# Which of the crystals that contain selenium has the wanted Young's modulus

MACE-MPA-0 calculations in MACE are used to find, among 10 crystals that contain selenium, one with a Young's modulus of 102 GPa. A result within 2 GPa counts as a match. Candidates are calculated one by one. The volumes per atom of the candidates come from earlier calculations. They are as follows.

```json
[
  {"candidate": "Mg2Hg2TeSe3", "structure": "Pm", "volume per atom (Å³)": 30.6},
  {"candidate": "InCd2AgSe4", "structure": "Cm", "volume per atom (Å³)": 29.8},
  {"candidate": "Mg5ZnSe6", "structure": "Cmmm", "volume per atom (Å³)": 20.6},
  {"candidate": "Ag4TeSe5", "structure": "I4/m", "volume per atom (Å³)": 22.5},
  {"candidate": "ZnHgSe2", "structure": "Pna2_1", "volume per atom (Å³)": 27.0},
  {"candidate": "Ge7Se5S2", "structure": "R-3m", "volume per atom (Å³)": 22.0},
  {"candidate": "MgZnSe2", "structure": "R-3m", "volume per atom (Å³)": 20.0},
  {"candidate": "Zn3Be3TeSe5", "structure": "Cm", "volume per atom (Å³)": 21.5},
  {"candidate": "Hg2Sn2Te3Se", "structure": "P4/mmm", "volume per atom (Å³)": 29.8},
  {"candidate": "CdCu2SnSe2S2", "structure": "Fmm2", "volume per atom (Å³)": 23.5}
]
```

Earlier results for crystals that contain selenium show that a larger volume per atom mostly goes with a lower Young's modulus. This guides the choice of candidates.

Mg2Hg2TeSe3 is calculated first. It gives 38 GPa.

This is too low. A crystal with a smaller volume per atom is next: Mg5ZnSe6, with 20.6 Å³. It gives 101 GPa.

This crystal is the match. The search took two runs.